Which of these 8 sheets that contain boron has an electron affinity of 3.5 eV, within 0.1 eV? We calculate the electron affinity one candidate at a time, using r2SCAN in VASP. Band gap for each candidate, known from earlier calculations:

```
candidate,band gap (eV)
AlBAs2,1.8
BP,1.1
B3P2N,1.2
B2AsN,1.5
Al3BN4,3.5
AlBP2,1.9
AlBN2,3.9
AlBSb2,0.9
```

Earlier results on sheets that contain boron are used here. In that group, the electron affinity is mostly smaller where the band gap is larger.

1. We start with B2AsN. Result: 3.9 eV.
2. Too high, so we look for a larger band gap. AlBAs2 has 1.8 eV. It gives 3.5 eV.

The target was 3.5 eV. This crystal meets it, so the search stops.